The aim is to find the share of Si replaced by Ge at which WSi2 (I4/mmm) has a lattice parameter c of 7.7960 Å, to within 0.0200 Å. Calculations use HSE06 in the unnamed code. The available settings are 0, 25, 50, 75 and 100 %. No other settings can be run.

First run: 100 %, giving 8.1553 Å. The search started at an end of the range. That result is too high. The remaining settings all lie on one side. We run 50 % next and obtain 7.9839 Å. The last step went the right way but not far enough. The next run is at 25 %. It gives 7.8885 Å. A linear estimate from the last two runs puts the target near 1 %. We run at 0 %, the closest setting, and get 7.7979 Å. That is close enough to 7.7960 Å. No further runs are needed.